I looked for the biaxial strain in the (0001) plane that brings the mean nearest-neighbour distance of ZrHfVN3 (P3m1) to 2.1869 Å, within 0.0008 Å, using PET-OMat-S in UPET and trying one setting after another. The settings open to us are -2.4, -1.6, -0.8 and 0 %, and no other values can be run.

At -0.8 %, the first calculation came out at 2.1816 Å. The value so far was too low, and since stretching a crystal usually moves its atoms apart, the next setting had to lie on the side that corrects this. I chose 0 %, which gave 2.1866 Å. Since this lies within the tolerance, the search was complete after two runs.